Finding the strain along [110] under uniaxial stress at which the maximum zone-centre phonon frequency without LO shift of NiPt2Ru (P4/mmm) is 237.85 cm⁻¹, within 0.80 cm⁻¹, took several PBEsol calculations in VASP 6.6.1, which I describe below. The settings open to us are -3.6, -2.4, -1.2 and 0 %, and no other values can be run.

My starting point was 0 %, and the result there was 221.73 cm⁻¹. Because the run at the end of the range already gave too low a value, the remaining candidates all lay on one side of it. Of those, −2.4 % was next, and it gave 227.43 cm⁻¹. This was in the right direction but still short, so I continued to −3.6 % and got 238.05 cm⁻¹. Since this lies within the tolerance, the search was complete after three runs. An interpolation between the runs puts exactly 237.85 cm⁻¹ at around −3.58 %.